A crystal with a maximum zone-centre phonon frequency without LO shift of 735 cm⁻¹ (tolerance 30 cm⁻¹) is sought among 10 crystals of two elements. Each candidate is calculated in turn, using PBEsol in GPAW. Values of bulk modulus for the candidates are known from earlier calculations and are given in the following table.

| candidate | bulk modulus (GPa) |
|---|---|
| Cu3Pt (Cu3Au type) | 194.65 |
| HgTe (zinc blende) | 42.21 |
| LaAg (CsCl type) | 58.28 |
| AlRh (CsCl type) | 208.98 |
| NiSi (CsCl type) | 193.67 |
| BN (wurtzite) | 388.41 |
| CaAl2 (I4/mmm) | 43.40 |
| AlN (rock salt) | 264.80 |
| MgIn3 (Cu3Au type) | 47.51 |
| AgCl (wurtzite) | 39.10 |

For crystals of two elements, a higher bulk modulus has mostly been found together with a higher maximum zone-centre phonon frequency without LO shift in earlier results. The next candidate was selected on this basis. The search begins with NiSi, which gives 233 cm⁻¹. To raise the value, BN is calculated (bulk modulus 388.41 GPa, higher): 1119 cm⁻¹. From a straight line through the latest two points, a bulk modulus of about 304.01 GPa is expected. AlN (264.80 GPa) is calculated next: 465 cm⁻¹. Closest result so far: 465 cm⁻¹, for AlN. By the guiding rule and the computed values, the wanted bulk modulus should fall between 264.80 GPa and 388.41 GPa. No untried candidate is found there, so the search toward 735 cm⁻¹ is closed after three runs.